### Finding the share of Al replaced by Ga that gives AlN (rock salt) a set lattice parameter a

We sought the share of Al replaced by Ga at which the lattice parameter a of AlN (rock salt) reached 4.15 Å to within 0.01 Å, using PBEsol calculations in VASP 6.6.1. Runs were possible only at 0, 25, 50, 75 and 100 %.

At 75 %, the first result was 4.18 Å. As the value was too high and the direction unclear, we made a second run at 100 %. The result was 4.22 Å. A linear estimate from the last two runs put the target near 56 %, so we ran at 50 %, the closest setting available. It gave 4.14 Å. At 50 %, with 4.14 Å, the target of 4.15 Å was met. The search took three runs.